### Selecting among crystals of space group C2/m by shear modulus

The aim is to find, among 11 crystals of space group C2/m, one whose shear modulus equals 69.4 GPa within 5.0 GPa. Candidates are calculated one at a time with MACE-MPA-0, using MACE. The following table lists the volume per atom of the candidates, taken from earlier calculations.

```
candidate	volume per atom (Å³)
ZnTl2SnS4	24.22
Zr5CN4	12.37
Al4Ga	16.71
Hf2In2O7	15.61
Ta2V2CN3	9.89
AlGaCu2O4	10.89
Y4BiAsO4	19.54
Nb2As3P	17.59
Sr4RhSbO8	14.77
Co4NiSi10	13.03
TaNbRe2	16.28
```

For crystals of space group C2/m, earlier results indicate that the shear modulus is mostly lower where the volume per atom is larger. This trend guides the search.

As the first candidate, Hf2In2O7 has a shear modulus of 27.7 GPa.

The value is too low. We therefore turn to Zr5CN4, whose volume per atom is smaller at 12.37 Å³, and obtain 150.1 GPa.

Drawing a straight line through the last two points gives a volume per atom of about 14.51 Å³ for the target. Sr4RhSbO8, with 14.77 Å³, is the nearest of those left and gives 57.4 GPa.

The linear estimate from the last two results places the target near a volume per atom of 14.46 Å³. The closest remaining candidate is Co4NiSi10, at 13.03 Å³, which yields 70.6 GPa.

It is the crystal that was looked for, and the search ends here.